## CuCrO2 (R-3m): finding the pressure that gives the wanted density

This search looks for the pressure giving CuCrO2 (R-3m) a density of 5.52 g/cm³, with a tolerance of 0.01 g/cm³. Each run is a PBE calculation in the unnamed plane-wave code. The set-up allows -2, -1, 0, 0.3, 0.7, 1.5, 3, 5, 7.5 and 10 GPa only, so any answer has to come from one of these.

A first calculation at 0 GPa comes out at 5.46 g/cm³. 0.3 GPa was chosen next because pressure raises the density and the last value was too low. It comes out at 5.48 g/cm³.

The last two runs, joined by a straight line, point to roughly 0.90 GPa. Running at 0.7 GPa, the nearest available, gives 5.49 g/cm³. On a straight line through the last two results, the target would lie at about 1.90 GPa. The nearest setting to hand is 1.5 GPa. It gives 5.52 g/cm³. That is near enough to 5.52 g/cm³. Search finished after four runs.